The question is simple: for which pressure does the density of TaSiSnC (P3m1) come to 8.78 g/cm³, within a margin of 0.05 g/cm³? Calculations with CHGNet 0.3.0 in the chgnet package supply the answer. The calculations can only be run at a fixed set of settings, however: 0, 5, 10, 15 and 20 GPa.

A first calculation at 0 GPa comes out at 8.26 g/cm³. So far the value is too low. Since pressure raises the density, the next setting to try is 10 GPa, which gives 8.81 g/cm³. This falls within the tolerance of the target, and the search ends after two runs. Exactly 8.78 g/cm³ would come at roughly 9.45 GPa, to judge by interpolating between the runs.